## Finding the biaxial strain in the (100) plane that gives W4TeSe7 (Cm) the wanted band gap

We want to find the biaxial strain in the (100) plane at which W4TeSe7 (Cm) has a band gap of 1.200 eV, within 0.003 eV. The runs are done with TASK in GPAW. The crystal structures had been relaxed with PBE+D3(BJ) before these calculations. Keep in mind that calculations are available only at -2.4, -1.2, 0, +1.2 and +2.4 %, so the answer has to be one of these settings.

The first run, at 0 %, gives 1.159 eV.

The value is below the target. With only one point we cannot yet tell the direction, so we try +2.4 %, which gives 0.838 eV.

We moved away from the target, so the next run is at −1.2 %, in the opposite direction. It gives 1.191 eV.

Not far enough yet. A run further along, at −2.4 %, yields 1.199 eV.

That is close enough to the target of 1.200 eV, and the search ends after four runs.

Below, the runs described above are listed in the order in which they were carried out.

```
strain (%)  band gap (eV)
0                   1.159
2.4                 0.838
−1.2                1.191
−2.4                1.199
```